# Crystals of four elements: selection by elastic constant C11

The question addressed was which of 9 crystals of four elements would have an elastic constant C11 of 319.1 GPa with a tolerance of 9.0 GPa. Calculations with PBEsol in VASP 6.6.1 were performed on one candidate at a time. Earlier calculations had already provided the formation energy for each candidate, as shown below.

```
candidate    structure  formation energy (eV/atom)
SrCaNb2O6        Fm-3m                      −2.919
LiAlC2O6           R-3                      −2.044
Ba2TaVO6        P4/mmm                      −2.945
BaNa2IN         P4/mmm                      −0.619
BaAlGeH           P3m1                      −0.576
Al4InSb4P          I-4                      −0.171
Ca2AlSbO6        Fm-3m                      −2.601
Mg2Zn3Se2S3        R3m                      −0.956
Al5GaP2N4         P31m                      −0.838
```

Earlier work on crystals of four elements had shown a general tendency for a higher formation energy to accompany a lower elastic constant C11, and the search followed this tendency.

1. For Al5GaP2N4, the first candidate, the calculated elastic constant C11 was 245.4 GPa.
2. The value lay below the target, so the search moved to a lower formation energy. For LiAlC2O6, with −2.044 eV/atom, the calculation gave 258.5 GPa.
3. Being too low, the result led to the choice of Ca2AlSbO6, a crystal with a lower formation energy of −2.601 eV/atom, which yielded 324.8 GPa.

This crystal matched the target of 319.1 GPa, and the search ended after three runs.